We want a crystal with an ionisation energy of 5.3 eV, to within 0.1 eV, from a list of 8 films with (11-20) faces. The calculations, with PW91 in SIESTA, go one candidate at a time.

The table below gives the band gap for each candidate, taken from earlier calculations.

| candidate | crystal structure | film | band gap (eV) |
|---|---|---|---|
| MgSe(11-20) | wurtzite | 10.5 Å | 2.844 |
| ZnCdTe2(11-20) | R3m | 9.0 Å | 1.622 |
| MgTe(11-20) | wurtzite | 6.8 Å | 2.750 |
| LaCuNCl(11-20) | R3m | 8.0 Å | 1.902 |
| CdHgTeSe(11-20) | R3m | 9.1 Å | 1.126 |
| MgZnSe2(11-20) | – | 8 Å, Se at the surface | 2.324 |
| In2PN(11-20) | P3m1 | 5.8 Å | 0.592 |
| Cd2SeS(11-20) | R-3m | 8.0 Å | 0.285 |

Among films with (11-20) faces, a larger band gap has mostly gone together with a higher ionisation energy in earlier results, and the search makes use of this. We start with MgSe(11-20). Its ionisation energy is 6.3 eV. The result is above the target. Turning to a crystal with a smaller band gap, we pick ZnCdTe2(11-20) (1.622 eV) and get 5.4 eV. The target of 5.3 eV has now been reached closely enough, and this crystal ends the search after two runs.